Among 9 crystals with the half-Heusler structure, we look for one with a mean nearest-neighbour distance of 2.550 Å within 0.010 Å, calculating candidates one at a time with PBEsol in VASP. The table gives the known mean atomic mass of each candidate.

```
candidate  mean atomic mass (u)
FeNiSb                       79
ZnAlPt                       96
MgPdBi                      113
NbCoSi                       60
NaLiSe                       36
HoAuSn                      160
TiPtGe                      105
HfTiSi                       85
ZrIrAs                      119
```

For crystals with the half-Heusler structure, earlier results indicate that the mean nearest-neighbour distance is mostly larger where the mean atomic mass is higher. This guides the choice. ZrIrAs comes first and gives 2.638 Å. Being too high, the result calls for a lower mean atomic mass. ZnAlPt, with 96 u, gives 2.547 Å. This result is within tolerance of the target, so this is the crystal sought.